# Finding the pressure that gives HfPbSO2 (P4/mmm) a wanted band gap

This section searches for the pressure that brings the band gap of HfPbSO2 (P4/mmm) to 1.376 eV, within 0.005 eV. All runs use PBE in the unnamed plane-wave code. Only the settings 0, 3, 6 and 12 GPa are open to us for calculations.

We start at 0 GPa and obtain 1.481 eV. I start at one end of the range, and the result is too high. This leaves settings on one side only. With 6 GPa, the value becomes 1.434 eV. We fit a straight line to the last two runs and find the target at roughly 13.4 GPa. Running at 12 GPa, the nearest available setting, gives 1.374 eV. The search stops here, with three runs in total, because this value matches 1.376 eV closely enough.